This section searches 14 crystals of space group R-3m for a shear modulus of 43.6 GPa, with a tolerance of 4.0 GPa. The shear modulus is calculated for each candidate in turn, with PBEsol in Quantum ESPRESSO 7.5. The table below lists the volume per atom of every candidate, taken from earlier calculations.

```
candidate  volume per atom (Å³)
InTlS2                     23.4
AuIrS2                     18.8
Ba2CuClO2                  24.5
Y2ScAlN4                   12.0
RbScSe2                    26.6
Pd                         14.7
MgPbSe2                    24.3
NaMoO2                     10.2
CaZn3O4                    10.5
ScAuS2                     22.0
Al4InN5                     9.1
YScIn2N4                   12.6
Y3GaN4                     13.0
Ba2AuClO2                  25.5
```

For crystals of space group R-3m, earlier results suggest that the shear modulus is mostly lower where the volume per atom is larger. The choice of candidates follows this trend.

Starting with Y2ScAlN4, the shear modulus comes out at 115.5 GPa.

Too high, so ScAuS2 is tried next, with a larger volume per atom of 22.0 Å³. Its result is 17.5 GPa.

On a straight line through the two latest results, the target corresponds to a volume per atom near 19.3 Å³. Next is AuIrS2, the closest of those left at 18.8 Å³. It gives 38.8 GPa.

Since the value is too low, the search turns to a smaller volume per atom, choosing Pd (14.7 Å³). It gives 43.5 GPa.

This crystal is the one that was looked for, so the search ends after four runs.